## Finding the strain along [100] under uniaxial stress at which NiPtIr2Si4 (Pm) reaches a chosen volume per atom

The task is to find the strain along [100] under uniaxial stress at which NiPtIr2Si4 (Pm) has a volume per atom of 14.25 Å³, to within 0.01 Å³, using calculations with PET-OMat-S in UPET. You are limited to the settings -1.2, 0, +1.2 and +2.4 %, and no runs can be made at values in between.

As a starting point we take 0 %, and the result is 14.20 Å³. Our current result is too low, and we know that stretching a crystal usually gives it more volume. This tells us which side of the range to search, and the next run, with +1.2 %, gives 14.25 Å³. Since the value now falls within the tolerance, no further runs are needed, and the search finishes after two runs.